Question: which of 11 crystals of four elements has an effective hole mass of 0.52 mₑ, within 0.05 mₑ? Method: mBJ in VASP 6.6.1, one candidate per run. The geometries used here come from an earlier relaxation with r2SCAN.

Earlier calculations give the minimum direct gap of each candidate. They are listed below.

```
candidate,structure,minimum direct gap (eV)
Zn4Te2SeS,Pmm2,2.175
MgCdHgSe3,P3m1,1.253
Zn2Pb3Se2S3,Cm,1.990
LaZrNO2,Pmma,1.794
Ba3Ti2SnO9,P4/mmm,2.877
BaHfAl2O6,I-42m,4.848
Al2GaB3N6,P3m1,4.597
AgHgSbS3,Cc,1.832
Y2AlIn3N6,Cm,1.578
InCdAsS,R3m,1.196
Sr3HfSn2O9,P4/mmm,4.102
```

For crystals of four elements, the minimum direct gap and the effective hole mass mostly rise together. Earlier results show this. The choice of the next candidate follows it.

MgCdHgSe3 is calculated first. It gives 0.34 mₑ. Below the target. The search turns to LaZrNO2, whose minimum direct gap is 1.794 eV, a larger value. Its result is 0.81 mₑ. A straight line through the last two results puts the target at a minimum direct gap of about 1.460 eV. Of the candidates left, Y2AlIn3N6 comes nearest, with 1.578 eV. It gives 0.80 mₑ. Search closed without a match after three runs. The results so far and the search rule put the wanted minimum direct gap between 1.253 eV and 1.578 eV. No untried candidate has a minimum direct gap in that interval. The closest result was that of MgCdHgSe3, at 0.34 mₑ.